The aim is to find the strain along [100] under uniaxial stress at which the transverse strain of MnFeCoNi (Pmmm) reaches 0.71 %, within 0.07 %. Calculations with PBEsol in VASP answer this. Only the settings -2, -1, +1 and +2 % are accessible in the calculations.

Starting at +2 %, the calculation returns -0.66 %. It is known that a crystal that is stretched in one direction usually shrinks across it. With the current value too low, this fixes the side on which the next setting lies. The run at +1 % gave -0.34 %. A straight line through the last two runs reaches the target at about -2.3 %. The nearest available setting is -2 %, which gives 0.74 %. This result lies within the tolerance, so the search ends here.